Volume per atom across crystals that contain rhenium and the search for a target value

Among 10 crystals that contain rhenium, I looked for one with a volume per atom of 12.659 Å³ to within 0.300 Å³. The calculations were done with MACE-MPA-0 in MACE, one candidate at a time. The mean atomic mass of each candidate is already known and is listed below.

| candidate | structure | mean atomic mass (u) |
|---|---|---|
| Sr2LiReO6 | I4/m | 46.4 |
| Cd2Re2O7 | Fd-3m | 64.5 |
| ReTcB4 | C2/m | 54.4 |
| ReMoB2 | I-4m2 | 75.9 |
| MnCd2Re5Ge4 | Cmmm | 125.1 |
| RuRe | P3m1 | 143.6 |
| GaCoRe2 | Heusler | 125.3 |
| Mn2CdReGe2 | Cccm | 92.3 |
| Be4GaRe | F-43m | 48.7 |
| FeRe2SnC | P4/mmm | 111.8 |

In earlier results for crystals that contain rhenium, the ones with a higher mean atomic mass were mostly also the ones with a larger volume per atom, and that guided the order of the search.

Starting with MnCd2Re5Ge4, the result was 18.035 Å³.

The result lies above the target. The next candidate was Cd2Re2O7, with a lower mean atomic mass of 64.5 u, and it gave 12.642 Å³.

That matches the target of 12.659 Å³ within the tolerance, so this is the crystal I was looking for. It took two runs to find it.